## Identifying a crystal of suitable transverse speed of sound among crystals of space group Cmm2

Which of 11 crystals of space group Cmm2 has a transverse speed of sound of 3.54 km/s, within 0.07 km/s? The transverse speed of sound is calculated with MACE-MPA-0 in MACE for one candidate at a time.

For each candidate, the mean nearest-neighbour distance is known from earlier calculations and is given below.

| candidate | mean nearest-neighbour distance (Å) |
|---|---|
| Ga2In2SbP3 | 2.50 |
| Hf2VRuO8 | 2.00 |
| Mg2Sb3AsO12 | 1.96 |
| HfTi2NbO8 | 1.96 |
| Hf2NbVO8 | 2.03 |
| TiTaMo2 | 2.69 |
| Ti2GeSnO8 | 1.95 |
| Ba3HfTi2O9 | 2.13 |
| Hf2VIrO8 | 2.00 |
| Zr2V3W4Mo | 2.65 |
| HfTiNb2O8 | 2.03 |

Among crystals of space group Cmm2, a larger mean nearest-neighbour distance mostly goes with a smaller value of transverse speed of sound, according to earlier results. The search makes use of this.

For Ti2GeSnO8, the first candidate, the calculation gives 4.35 km/s. Because the result is too high, Ga2In2SbP3 is calculated next. Its mean nearest-neighbour distance of 2.50 Å is larger, and it yields 2.48 km/s. A straight line through the last two results places the target at a mean nearest-neighbour distance of about 2.19 Å. Of the remaining candidates, Ba3HfTi2O9 comes closest with 2.13 Å, and it gives 3.50 km/s. The crystal therefore meets the requirement, and no further candidate is examined.